This memo describes a search for the biaxial strain in the (100) plane at which Li2TaNbO6 (Amm2) has a band gap of 3.45 eV, with a tolerance of 0.01 eV. The calculations use PBE in CP2K 2026.2. Calculations are available only at the following settings: 0, +1.5, +3 and +4.5 %.

The search begins at 0 %, which gives 3.41 eV. With the first run at the limit of the range giving too low a value, the remaining settings all lie on one side of it. Of these, +1.5 % is taken next. The result is 3.45 eV. This is within the tolerance of the target, and the search ends.